This section finds the strain along [110] under uniaxial stress at which Ni (fcc) has a mean nearest-neighbour distance of 2.4426 Å, within 0.0030 Å. The runs use PET-OMat-S in UPET 0.3.1. Values can be obtained at -2.25, -1.5, -0.75 and 0 %, but not in between.

The first run, at 0 %, gives 2.4784 Å. So far the value is too high. It is known that stretching a crystal usually moves its atoms apart. The search therefore moves to -0.75 %, which gives 2.4598 Å. A straight line through the last two runs reaches the target at about -1.44 %. The nearest setting available is -1.5 %. It gives 2.4412 Å. This lies close enough to the target of 2.4426 Å. The search stops after three runs.